We search 12 crystals that contain ruthenium for a formation energy of -0.39 eV/atom, allowing 0.06 eV/atom. The formation energy of each candidate is computed separately with PBE in VASP. For every candidate, the mean atomic mass is known beforehand and given below.

| candidate | structure | mean atomic mass (u) |
|---|---|---|
| AlInCo4Ru2 | R-3m | 72.46 |
| RhRu2 | CdI2 type | 101.68 |
| Sc5RuN6 | P-3m1 | 34.16 |
| Al2Ru | I4/mmm | 51.68 |
| CaRu2PbO6 | P4/mmm | 54.54 |
| Co3RuSi8 | Pm-3m | 41.88 |
| In3Ru | P4_2/mnm | 111.38 |
| Fe4RuSiB2 | I4/mcm | 46.77 |
| RuMoSiGe | Pmm2 | 74.43 |
| Sr2RuSnO6 | C2/m | 49.10 |
| CoPtRuSi6 | Cmmm | 58.18 |
| Hg3Ru9B2C | P-3m1 | 103.00 |

In earlier results for crystals that contain ruthenium, the mean atomic mass and the formation energy mostly rose together, with a higher mean atomic mass matching a higher formation energy. This informs which candidate comes next.

We begin with RhRu2, which gives 0.05 eV/atom. Since the value is above the target, we turn to AlInCo4Ru2, with a lower mean atomic mass of 72.46 u. It returns 0.04 eV/atom. To bring the value down, the next candidate has a lower mean atomic mass. This is CoPtRuSi6 at 58.18 u, giving -0.40 eV/atom. This crystal falls within the tolerance and is therefore the match. The search took three runs.